For SrMgF4 (Cmc2_1), we want the biaxial strain in the (001) plane at which its in-plane stress equals 1.39 GPa within 0.20 GPa. Runs with PBE in VASP settle this. Only the settings -2, -1, +1 and +2 % were available for the calculations.

At +2 %, the first calculation gives 1.90 GPa. The value so far is too high. Since more stretching needs more tensile stress, the next setting should lie on the side that corrects this, so we try -1 %, which gives -1.10 GPa. The runs at -1 % and +2 % lie on either side of the target, so we go to +1 % between them, which gives 0.99 GPa. The settings +1 % and +2 % are neighbours, and the target of 1.39 GPa lies between their results, yet neither result falls within the tolerance. The closer of the two is +1 %, with 0.99 GPa. A straight line between the two results reaches 1.39 GPa at about +1.4 %.